Calculations with PET-MAD-S 1.6 in UPET are used to find the pressure that gives Ba2SiO4 (Pnma) a lattice parameter b of 5.7895 Å, with a tolerance of 0.0100 Å. Runs are available at 0, 2, 4 and 8 GPa and at no intermediate or further settings.

At 0 GPa, the first calculation gives 5.8142 Å. The result so far is too high. Since pressure usually shortens the lattice parameters, the next run used 4 GPa, which gave 5.7105 Å. Since the target is between the values at 0 GPa and 4 GPa, 2 GPa is chosen next. The result is 5.7594 Å. Neither 0 GPa nor 2 GPa gives a result within the tolerance, although 5.7895 Å lies between the two, and no setting lies between them. Of the two, 0 GPa is closer, with 5.8142 Å. A linear estimate puts the target at about 0.9 GPa.